### Selecting from crystals of space group P-3m1 by elastic constant C13

This entry records a search among 10 crystals of space group P-3m1 for one with an elastic constant C13 of 146 GPa, within 5 GPa. Candidates are calculated one after another with PBE, using VASP.

Previously calculated values of the volume per atom are as follows for each candidate.

| candidate | volume per atom (Å³) |
|---|---|
| KAgBr2 | 30.5 |
| Sc2AlN3 | 10.5 |
| SrMg2Sb2 | 30.8 |
| Zn2PbN2 | 14.3 |
| Na2PtC2 | 18.8 |
| Cs2SnF6 | 20.7 |
| HfMoN2 | 11.0 |
| CeCuSnH | 17.9 |
| Rb2PtC2 | 27.2 |
| MgCd2Se2S | 21.8 |

Among crystals of space group P-3m1, a larger volume per atom has mostly gone with a lower elastic constant C13 in earlier results. The search uses this to pick the next candidate.

First, KAgBr2 is calculated: 16 GPa. Too low, so HfMoN2 is chosen next for its smaller volume per atom of 11.0 Å³. Its result is 177 GPa. A straight line through the last two results puts the target at a volume per atom of about 14.8 Å³. Of the candidates left, Zn2PbN2 comes nearest (14.3 Å³), and it gives 79 GPa. The search ended without a match. Going by the results so far and the rule that guided the search, the wanted crystal should have a volume per atom between 11.0 Å³ and 14.3 Å³, but none of the untried candidates falls within that range. The closest result was that of HfMoN2, at 177 GPa.